# Setting the biaxial strain in the (001) plane to match a wanted mean nearest-neighbour distance for ZrHfGe2O8 (I-4)

This search looks for the biaxial strain in the (001) plane that brings the mean nearest-neighbour distance of ZrHfGe2O8 (I-4) to 1.8418 Å within 0.0010 Å, using GPAW 26.7.0 with PBE. You can choose from -2.25, -1.5, -0.75 and 0 %. Other settings cannot be run.

Our first setting is 0 %, which gives 1.8617 Å. The result so far is too high. Since stretching a crystal usually moves its atoms apart, the next run moves to -0.75 %, which gives 1.8548 Å. Drawing a straight line through the last two points puts the target near -2.16 %. We run at -2.25 %, the closest setting we can use, and get 1.8414 Å. That is close enough to 1.8418 Å, and the search ends after three runs.